This part asks at which pressure the lattice parameter a of La (hcp) comes to 3.69 Å, with a tolerance of 0.02 Å. To answer this, calculations were run with PBE in GPAW. It should be kept in mind that runs are possible only at 0, 2, 4 and 8 GPa.

Starting at 0 GPa, the calculated value is 3.79 Å. At this stage the value is too high. Since pressure usually shortens the lattice parameters, the search moved to 4 GPa, and the calculation there gave 3.60 Å. From the last two runs, a straight line would reach the target near 2.1 GPa. Since the nearest available setting is 2 GPa, the next run uses it and gives 3.68 Å. This is within the tolerance of the target, so the search ends here.